The question is which of 13 crystals of space group Cm has a band gap of 3.01 eV, within 0.07 eV. The band gap is calculated for one candidate at a time with MVS in VASP 6.6.1. Before these calculations, the structures had been relaxed with a different method, HSE06.

The table below lists the mean atomic mass of each candidate, which is known in advance.

```
candidate       mean atomic mass (u)
MgTaVO6                         39.1
Ag2HgSiTe3S                    107.4
Ag2HgSiTe3Se                   113.3
AlGa2Cd3Sb3Te3                 104.3
Ag3TeC3S2N3                     49.4
Al2GaCd3Sb3Te3                 100.7
MgVSbO6                         32.6
Ag3Te2C3SN3                     57.4
MgNbVO6                         29.3
Ag2HgSiTe3O                    105.4
ZnGaCuS3                        49.1
GaCdCuS3                        57.0
MgVPO6                          22.5
```

Among crystals of space group Cm, the earlier results show a trend: a higher mean atomic mass mostly comes with a smaller band gap. This tells us where to look.

1. I started with Al2GaCd3Sb3Te3, whose band gap comes out as 2.03 eV.
2. The value is below the target. A crystal with a lower mean atomic mass is needed, so I took Ag3Te2C3SN3 (mean atomic mass of 57.4 u), and it gives 2.74 eV.
3. The linear estimate from the last two results is a mean atomic mass of roughly 40.9 u. MgTaVO6, with 39.1 u, is the closest of those left, and its result is 2.90 eV.
4. Drawing a straight line through the last two points, the target corresponds to a mean atomic mass near 26.5 u. The nearest remaining crystal is MgNbVO6 (29.3 u), which gives 3.03 eV.

That is within tolerance, so this crystal is the answer to the search.